At which pressure does Cu2IrReN6 (R-3) have a density of 10.210 g/cm³? A deviation of up to 0.030 g/cm³ is accepted. The search uses PBEsol calculations run in VASP. Calculations can be performed at 0, 4, 8, 12 and 16 GPa and at no other setting.

The first setting is 0 GPa. It yields 9.641 g/cm³. The last result was too low. It follows from physics that pressure raises the density. The search accordingly proceeds to 4 GPa. The run gives 9.790 g/cm³. By a straight line through the last two points, the target lies near 15.3 GPa. 16 GPa is the nearest setting available. It yields 10.199 g/cm³. This matches the target of 10.210 g/cm³ closely enough. The search ends.